# Data for crystals that contain aluminium: locating a given effective electron mass

Calculations with GLLB-SC in GPAW are used to find, among 16 crystals that contain aluminium, one whose effective electron mass is 0.095 mₑ within 0.010 mₑ. Candidates are taken one at a time. Before these calculations, the crystal structures were relaxed with PBE. Previous calculations give the minimum direct gap for each of the candidates. These values are set out in the table that follows.

| candidate | structure | minimum direct gap (eV) |
|---|---|---|
| Al2InN3 | Cm | 2.88 |
| Al3InAs4 | P-43m | 2.14 |
| AlGa7N8 | Cm | 3.29 |
| Sc2AlGaO6 | Cm | 6.51 |
| Al4InBN6 | P3m1 | 2.42 |
| Al4AsP3 | Amm2 | 2.54 |
| Ga3AlN4 | Pm | 3.62 |
| Al2Ga4Sb3P3 | P-4m2 | 0.73 |
| Al4SbAsP2 | Pmm2 | 1.41 |
| AlInAsP | R3m | 1.50 |
| ScAlGa2O6 | Cm | 5.09 |
| AlP | zinc blende | 4.61 |
| AlAs | zinc blende | 3.13 |
| Sc2AlN3 | P-3m1 | 3.17 |
| AlGaBN3 | P3m1 | 4.91 |
| Mg3Al2N4 | C2/c | 4.78 |

Previous work on crystals that contain aluminium shows that a larger minimum direct gap usually goes with a larger effective electron mass. Within crystals that contain aluminium, this serves as a guide when choosing which candidate to calculate.

The search starts with Al4AsP3, which gives 0.320 mₑ.

Since the result exceeds the target, Al4SbAsP2 is chosen next for its smaller minimum direct gap of 1.41 eV. Its value is 0.290 mₑ.

Too high, so the search moves to a smaller minimum direct gap. Al2Ga4Sb3P3, at 0.73 eV, yields 0.091 mₑ.

This is the crystal sought, as its value is close enough to 0.095 mₑ.